# Matching a required volume per atom within a set of crystals that contain tin

Using PBEsol in VASP, calculate the volume per atom of 8 crystals that contain tin one by one until one comes to 23.5 Å³ within 0.6 Å³.

The table gives the mean atomic mass of every candidate, already known before the search.

| candidate | mean atomic mass (u) |
|---|---|
| TaSn (P6_3mc) | 150 |
| AuPd2Sn2 (P3m1) | 129 |
| SnNF (half-Heusler) | 51 |
| Nb3Sn (Pm-3n) | 99 |
| SnPb4Se5 (I-4m2) | 134 |
| Lu2MgSnO6 (P4/mmm) | 59 |
| GeSnTeSe (Amm2) | 99 |
| Cr4Sn2CN (P-3m1) | 59 |

Within crystals that contain tin, earlier results suggest that a higher mean atomic mass mostly means a larger volume per atom. Candidates picked with that in mind.

1. The first crystal calculated is Nb3Sn, giving 18.1 Å³.
2. Going to a higher mean atomic mass because the value is too low: AuPd2Sn2, mean atomic mass 129 u, result 19.2 Å³.
3. Too low, so next a crystal with a higher mean atomic mass: TaSn (mean atomic mass 150 u), which gives 23.6 Å³.

Match found: this is the crystal that was looked for. Search closed.